The mean nearest-neighbour distance of TiSi2 (Cmcm) depends on the biaxial strain in the (010) plane. The setting at which it reaches 2.4908 Å, within 0.0010 Å, is located here by calculations with PET-MAD-S 1.6 in UPET. It should be understood that results can be obtained solely at 0, +0.5, +1 and +1.5 %.

The initial run is made at 0 %. It gives 2.4823 Å. At this stage the result is too low. It is known that stretching a crystal usually moves its atoms apart, and the search therefore moves to +0.5 %, where the value is 2.4913 Å. This value lies within the tolerance, so no further runs are needed. Exactly 2.4908 Å would, on interpolation between the runs, correspond to a setting of about +0.472 %.